Question: at what biaxial strain in the (001) plane is the maximum zone-centre phonon frequency without LO shift of NaMgAs (P4/nmm) equal to 310 cm⁻¹, within 1 cm⁻¹? Method: PBE calculations with GPAW. Only the settings -2.4, -1.2, 0, +1.2 and +2.4 % are available for runs.

The search begins at 0 %, which gives 303 cm⁻¹. This is below the target, but one point does not give a direction. A second run at +1.2 % gives 297 cm⁻¹. From the last two runs, a linear estimate puts the target at about −1.4 %. At −1.2 %, the nearest available setting, the result is 310 cm⁻¹. The result is within the tolerance, so no more runs are needed. The search took three runs.